Sought is the strain along [001] under uniaxial stress that brings the effective hole mass of AlGaO3 (Cm) to 3.58 mₑ, to within 0.02 mₑ, as calculated with rev-vdW-DF2 in CP2K. All structures come from an earlier relaxation with PBEsol, a different method. Results can be obtained for -1.5, 0, +1.5 and +3 %, and for no other settings.

A first calculation at 0 % yields 3.42 mₑ. That is too low, and one run alone does not show which way to go, so a second run is made at +1.5 %. It gives 3.31 mₑ. Next comes -1.5 %, the available setting nearest to -2.2 %, where a straight line through the last two runs reaches the target. It gives 3.57 mₑ. Here the result meets the target of 3.58 mₑ within the tolerance, and the search is finished.